**Adjustment of biaxial strain in the (001) plane to reach a set in-plane stress for Cr6InSi (Pm-3)**

Calculations with PBEsol in VASP were used to find at which biaxial strain in the (001) plane the in-plane stress of Cr6InSi (Pm-3) came to -7.83 GPa, within 1.00 GPa. Only the settings -2, -1, +1 and +2 % were open to calculation.

A first calculation at +1 % yielded 4.18 GPa. The result up to this point was too high. Because more stretching needs more tensile stress, the setting was changed to -2 %. This gave -9.91 GPa. The target lay between the results at -2 % and +1 %, so -1 %, between the two, was tried next. It gave -4.69 GPa. The search ended without a matching setting. Between -2 % and -1 %, which were adjacent, the results bracketed -7.83 GPa without either lying within the tolerance. The nearest value, -9.91 GPa, belonged to -2 %. A straight line through both results crossed -7.83 GPa near -1.6 %.